# Minimum direct gap as a selection criterion for crystals of three elements

A minimum direct gap of 2.97 eV, within 0.10 eV, is the target of this search among 10 crystals of three elements. For each candidate, the minimum direct gap is obtained from a separate HSE06 calculation in VASP. These calculations were performed on structures that had already been relaxed at the rev-vdW-DF2 level. For all candidates, the mean atomic mass is available in advance, as listed below.

| candidate | structure | mean atomic mass (u) |
|---|---|---|
| Ge4Se3S | Pm | 69.94 |
| Ge2As2Te5 | P-3m1 | 103.68 |
| Mo2SeS3 | P2_1/m | 61.18 |
| AlSiS | R-3m | 29.04 |
| ZrTi2S6 | P-3m1 | 42.15 |
| AlBN2 | P3m1 | 16.45 |
| CaGeCl4 | P4/nmm | 42.42 |
| MoTeSe | P-6m2 | 100.84 |
| GeSnO2 | Cmc2_1 | 55.83 |
| CaSnCl4 | P4/nmm | 50.10 |

Earlier results for crystals of three elements show that those with a higher mean atomic mass mostly have a smaller minimum direct gap. This is used to guide the choice of candidates.

The first candidate is CaSnCl4, for which a minimum direct gap of 4.11 eV is obtained. A higher mean atomic mass is sought in the next candidate because the last result lies above the target. This leads to Ge4Se3S, with 69.94 u, which gives 1.61 eV. Drawing a straight line through the last two points, the target should sit near a mean atomic mass of 59.15 u. Mo2SeS3 is nearest among those left, with 61.18 u, and comes out at 1.87 eV. A lower mean atomic mass is sought in the next candidate because the last result lies below the target. This leads to GeSnO2, with 55.83 u, which gives 2.98 eV. The search ends here, since this crystal reaches the target of 2.97 eV within the tolerance after four runs.